Target electron affinity: candidates among films that contain sulfur

We search 16 films that contain sulfur for an electron affinity of 3.84 eV, allowing 0.08 eV. The electron affinity of each candidate is computed separately with HSE06@PBE in GPAW 26.7.0. Before these calculations, all structures were relaxed with a different method, PBE.

For each candidate, the band gap is known from earlier calculations and is shown below.

| candidate | crystal structure | film | band gap (eV) |
|---|---|---|---|
| Mg2SeS(11-20) | P3m1 | 6.2 Å | 3.891 |
| In2S3(10-11) | R-3c | 8.2 Å | 2.185 |
| WSBr(001) | F-43m | 5.0 Å | 1.091 |
| Mg3Se2S(11-20) | P3m1 | 6.2 Å | 3.600 |
| MgZn2SeS2(11-20) | P3m1 | 4.0 Å | 3.793 |
| NaS2(110) | I-42d | 6.9 Å | 3.094 |
| Cd4Se3S(010) | Cm | 8.7 Å | 2.327 |
| AlGaS3(001) | C2/m | 20.6 Å | 2.310 |
| GeSnTeS(11-20) | R3m | 6.3 Å | 1.011 |
| CsGaS2(001) | C2/c | 16.6 Å | 3.695 |
| ZnS(110) | zinc blende | 15.4 Å | 3.344 |
| Al2CS(11-20) | P3m1 | 3.5 Å | 2.704 |
| Cd2HgSeS2(11-20) | P3m1 | 8.5 Å | 1.963 |
| Ag2GeS3(010) | Cmc2_1 | 7.0 Å | 2.371 |
| SnS2(001) | Fd-3m | 10.5 Å | 1.747 |
| Na3AsS4(001) | P-42_1c | 14.4 Å | 2.799 |

In earlier results for films that contain sulfur, the band gap and the electron affinity mostly moved in opposite directions, with a larger band gap matching a smaller electron affinity. This informs which candidate comes next.

The first candidate is SnS2(001), and its electron affinity comes out as 4.90 eV.

Since the value is above the target, we turn to Na3AsS4(001), with a larger band gap of 2.799 eV. It returns 3.87 eV.

With this, the crystal that was looked for is found.